Finding the strain along the line at right angles to a shortest lattice vector under uniaxial stress at which GaIn3Se4 (single layer) reaches a set minimum direct gap

The aim is the strain along the line at right angles to a shortest lattice vector under uniaxial stress at which the minimum direct gap of GaIn3Se4 (single layer) comes to 1.361 eV, within 0.020 eV. The runs use PBE in GPAW. Only the settings 0, +1.2, +2.4 and +4.8 % can be computed.

The search starts at +4.8 %, which gives 1.202 eV. Starting from an end of the range gave a value that was too low. All remaining settings lie on one side, and +2.4 % is next. The result is 1.364 eV. That result meets the target of 1.361 eV within the tolerance. The search stops after two runs. Interpolating between the runs places exactly 1.361 eV at about +2.44 %.